**Finding the biaxial strain in the (001) plane that gives Sn4SeS3 (Cmmm) a target mean nearest-neighbour distance**

The goal is a mean nearest-neighbour distance of 2.885 Å, within 0.001 Å, for Sn4SeS3 (Cmmm), and the setting we vary is the biaxial strain in the (001) plane. All runs use PBEsol in VASP 6.6.1. Only the settings 0, +0.75, +1.5 and +2.25 % are available for runs, so the search is limited to these.

The search begins at +1.5 %, where the value is 2.892 Å. Our current value is too high. Physics points the way here: stretching a crystal usually moves its atoms apart. Following that, we moved to 0 % and obtained 2.877 Å.

The linear estimate from the last two runs is about +0.80 %. The closest setting we can use is +0.75 %, which yields 2.885 Å. The result is within the tolerance, which completes the search after three runs.